One candidate at a time, GLLB-SC calculations in GPAW 26.7.0 are used to find which of 10 crystals of two elements reaches an effective hole mass of 0.212 mₑ, to within 0.020 mₑ. Geometries: relaxed earlier with r2SCAN.

From earlier calculations, the minimum direct gap is available for every candidate. These values are tabulated below.

```
candidate          minimum direct gap (eV)
CdTe (wurtzite)                      1.378
B6P (R-3m)                           3.819
Si5Sn (Imm2)                         0.912
CdCl2 (rutile)                       4.579
SiGe (wurtzite)                      0.906
AlP (wurtzite)                       3.926
CaS (rock salt)                      5.481
CsAu (CsCl type)                     3.508
SiC (zinc blende)                    5.610
BeS (P4_2/mnm)                       5.937
```

The selection was guided by earlier results for crystals of two elements, according to which those with a larger minimum direct gap mostly have a larger effective hole mass.

For CsAu, taken first, the effective hole mass is found to be 0.327 mₑ.

Since the result is too high, CdTe follows, its minimum direct gap being smaller at 1.378 eV. It gives 0.243 mₑ.

Too high. Next is Si5Sn, whose minimum direct gap is smaller (0.912 eV). Result: 0.211 mₑ.

The crystal sought is therefore this one. No further candidates were examined.